## MoSe2 (P6_3/mmc): setting the mean nearest-neighbour distance by biaxial strain in the (0001) plane

We look for the biaxial strain in the (0001) plane that brings the mean nearest-neighbour distance of MoSe2 (P6_3/mmc) to 2.549 Å (tolerance 0.001 Å), calculating with PBE+D3(BJ) in VASP. Settings available for runs: -1.5, 0, +1.5 and +3 %. Intermediate values are not covered.

We start at 0 % and obtain 2.528 Å. The current result is too low, and stretching a crystal usually moves its atoms apart. The search therefore moves to +3 % and obtains 2.549 Å. With this result inside the tolerance, the search is complete.